We set out to find which pressure gives V2TeI2O (P4mm) a lattice parameter c of 8.543 Å, within 0.050 Å, by calculating with r2SCAN+rVV10 in VASP. Any answer has to come from a short list, since runs are available at 0, 2, 4 and 8 GPa and nowhere in between.

We begin at 0 GPa, which yields 9.163 Å.

Because pressure usually shortens the lattice parameters, a value that is too high points towards 4 GPa. Running that setting yields 8.545 Å.

Close enough to the target of 8.543 Å, that result ends the search.